Target: a transverse speed of sound of 3.517 km/s, tolerance 0.070 km/s, among 12 crystals of three elements. The calculations use PET-MAD-S 1.6 in UPET 0.3.1 and treat one candidate at a time.

Earlier calculations give the volume per atom of each candidate:

| candidate | volume per atom (Å³) |
|---|---|
| Nb4CN2 (I4/mmm) | 12.266 |
| Al4P3N (P-43m) | 17.450 |
| CaLa2Se4 (I-42d) | 26.574 |
| BiSbO4 (Cmmm) | 14.325 |
| MgCd4S5 (I-4) | 24.769 |
| In5As4N (R3m) | 25.603 |
| Cd4SeS3 (P3m1) | 26.171 |
| Mg4Al3In (R-3m) | 19.846 |
| Al4BiSb3 (Pmm2) | 30.205 |
| Mg10GaTl (C2) | 22.093 |
| NaCu3S2 (C2/m) | 16.404 |
| SrSeO3 (P2_1/m) | 15.320 |

In crystals of three elements, a larger volume per atom usually comes with a lower transverse speed of sound, according to earlier results. The search relies on this. The candidate SrSeO3 goes first and gives 2.495 km/s. That is too low, so the next candidate has a smaller volume per atom: Nb4CN2, at 12.266 Å³. It gives 3.562 km/s. This crystal meets the target of 3.517 km/s. The search ends after two runs.